**Finding the strain along [001] under uniaxial stress at which Si6GeC5 (Cm) reaches a chosen transverse strain**

For Si6GeC5 (Cm), we look for the strain along [001] under uniaxial stress that brings the transverse strain to −0.523 %, allowing a tolerance of 0.050 %. Each run is a calculation with CHGNet 0.3.0 in the chgnet package. We should keep in mind that runs can only be made at the following settings: -1.6, -0.8, +0.8 and +1.6 %.

A first run at −1.6 % yields 0.516 %. The value so far is too high. Since a crystal that is stretched in one direction usually shrinks across it, the next setting should lie on the side this indicates, and so we take −0.8 %, which gives 0.261 %. A straight line through the last two runs reaches the target at about +1.66 %. The nearest available setting is +1.6 %, and it gives −0.526 %. This is within the tolerance, and the search is complete after three runs.